### Finding the shear strain between [1-100] and [11-20] that gives GaN (wurtzite) its target band gap

At which shear strain between [1-100] and [11-20] does the band gap of GaN (wurtzite) hit 1.95 eV, within 0.01 eV? We find out by running r2SCAN-L calculations in VASP 6.6.1. We can run the calculations at 0, +2.25, +4.5 and +6.75 % and at no other settings.

At +4.5 %, the first result is 1.81 eV. Since the result is too low and a single run gives no direction, we add a run at +2.25 %, which gives 1.89 eV. From the last two runs, a linear estimate lands at about +0.6 %. The closest setting we can use is 0 %. Result: 1.95 eV. Good enough: it is inside the tolerance band around 1.95 eV, so no further runs are needed.

To keep things easy to follow, all runs so far are collected below in the order they were done.

```json
[
  {"strain (%)": 4.5, "band gap (eV)": 1.81},
  {"strain (%)": 2.25, "band gap (eV)": 1.89},
  {"strain (%)": 0, "band gap (eV)": 1.95}
]
```